**Finding the right pressure for the volume per atom of Al2BN3 (P3m1)**

In this part we want to find the pressure at which the volume per atom of Al2BN3 (P3m1) reaches 8.85 Å³, within 0.02 Å³. To answer this we ran calculations with PET-OMat-S in UPET. Our choice was restricted to the settings we could actually run, which were 0, 2, 4, 6 and 8 GPa.

The run at 6 GPa comes out at 8.91 Å³. Since pressure lowers the volume per atom and our value was too high, it made sense to try 8 GPa next. That run gave 8.84 Å³. This meets the target of 8.85 Å³ within the tolerance, which ends the search. An interpolation between the runs puts the exact value of 8.85 Å³ at about 7.71 GPa.